### Screening of crystals of space group Cm that contain selenium for a target minimum direct gap

HSE06 calculations in VASP are used to identify, among 13 crystals of space group Cm that contain selenium, a crystal whose minimum direct gap equals 0.793 eV within 0.100 eV. One candidate is calculated at a time. Prior to these calculations, all structures were relaxed with r2SCAN.

Known values of the mean atomic mass are given for all candidates in the following table.

```
candidate,mean atomic mass (u)
Hg3SeS2,124
MgTiSe3,62
Zn3SeS2,57
Ba4Y2ScGaSe10,91
Mg3SeS2,36
Ba4Y2ScSbSe10,94
BeCu2SiSeS3,42
Ge2Sb2Se5,87
Cd3SeS2,80
NaGaHg2Se3S,95
Cu2HgSiTe3Se,102
Zn5Te4Se,92
Sn8Pb2Te5Se5,120
```

The choice of candidates is guided by earlier results for crystals of space group Cm that contain selenium, in which those with a higher mean atomic mass mostly show a smaller minimum direct gap. For NaGaHg2Se3S, chosen as the starting candidate, the minimum direct gap is found to be 1.230 eV. As the result is too high, Sn8Pb2Te5Se5 is calculated next, its mean atomic mass of 120 u being higher. It yields 0.346 eV. A linear estimate from the last two results puts the target near a mean atomic mass of 107 u. The nearest remaining candidate, Cu2HgSiTe3Se, with 102 u, yields 0.780 eV. This crystal is therefore the one sought, and the search was ended after three runs.